## Screening crystals of space group R3 by their formation energy

In this example we ask which of 12 crystals of space group R3 has a formation energy of −1.165 eV/atom, within 0.020 eV/atom. The formation energy is calculated for one candidate at a time, using rev-vdW-DF2 in VASP. For every candidate the mean atomic mass is already known, as listed in the following table.

| candidate | mean atomic mass (u) |
|---|---|
| TiMnI6 | 108 |
| Ge3SnO6 | 43 |
| CrCoCl6 | 40 |
| SnBiPS6 | 61 |
| MnPbCl6 | 59 |
| NiSnBr6 | 82 |
| FeRuCl6 | 46 |
| MnGeCl6 | 43 |
| MnSiCl6 | 37 |
| CoSnCl6 | 49 |
| CrCoBr3Cl3 | 57 |
| MnSnCl6 | 48 |

Among crystals of space group R3, a higher mean atomic mass has mostly gone together with a higher formation energy in earlier results. This helps us decide which candidate to try next.

The first candidate is CoSnCl6, with a calculated formation energy of −0.933 eV/atom. The result lies above the target. We therefore turn to MnSiCl6, which has a lower mean atomic mass of 37 u, and obtain −1.168 eV/atom. This crystal meets the target within the tolerance, which concludes the search.